Crystals that contain oxygen: locating a target shear modulus

Calculations with SevenNet-l3i5 in SevenNet, done one candidate at a time, are used to find which of 12 crystals that contain oxygen has a shear modulus of 116.1 GPa within 3.0 GPa.

Below, the volume per atom of each candidate is given as found in earlier calculations.

```
candidate    structure  volume per atom (Å³)
GaBiO3            Imma                12.086
Ba2ScSnO6        Fm-3m                14.894
ZrSn2PbO6       P4/mmm                15.215
ZrSi2SnO8         Immm                10.424
SrHfAl2O6       P4/mmm                10.199
ZrHfSiGeO8       I-4m2                11.590
SrCaCu2O4       P4/mmm                12.785
La3SnO           Pm-3m                26.050
In2CO             R-3m                14.013
Mg2Ti3SnO10         Cm                12.151
YNbO4             P2/c                12.671
TaNbO4F2        P4/mmm                15.720
```

In earlier results for crystals that contain oxygen, crystals whose volume per atom is larger mostly had a lower shear modulus. The search follows this rule within the family. ZrSn2PbO6 comes first. Its shear modulus is 51.4 GPa. With the result too low, SrHfAl2O6 is chosen for its smaller volume per atom of 10.199 Å³. It returns 115.2 GPa. This crystal matches the target of 116.1 GPa and is the one that was looked for. The search ends after two runs.